At which biaxial strain in the (0001) plane does the density of NbN (WC type) come to 8.47 g/cm³, within 0.02 g/cm³? This is found out here by a series of calculations with PBEsol, carried out in Quantum ESPRESSO. Calculations can be run only at the following settings: -1, 0, +1 and +2 %.

First, the calculation is run at 0 %, giving 8.34 g/cm³. The result obtained so far is too low. This can be corrected by using the fact that stretching a crystal usually lowers its density. On that basis -1 % is chosen, giving 8.48 g/cm³. The required accuracy has been reached, and the search is finished with two runs.